# Locating the share of Cr replaced by W at which Cr (bcc) attains a target volume per atom

The aim is to find the share of Cr replaced by W that brings the volume per atom of Cr (bcc) to 11.581 Å³ with a tolerance of 0.200 Å³. Calculations are carried out at the PET-OMat-S level in UPET. The settings considered here are limited to 0, 50, 75 and 100 %.

At 100 %, the first run returns 16.168 Å³. With the extreme setting yielding an excessive value in the first run, the remaining candidates all lie on a single side. The subsequent calculation at 75 % returns 15.115 Å³. The last step went the right way but stopped short of the target, so 50 % is tried next, returning 13.878 Å³. A linear estimate from the two latest runs gives approximately 4 %. Running at the nearest available setting, 0 %, yields 11.574 Å³. The target is reproduced within the tolerance, and the search terminates at this point.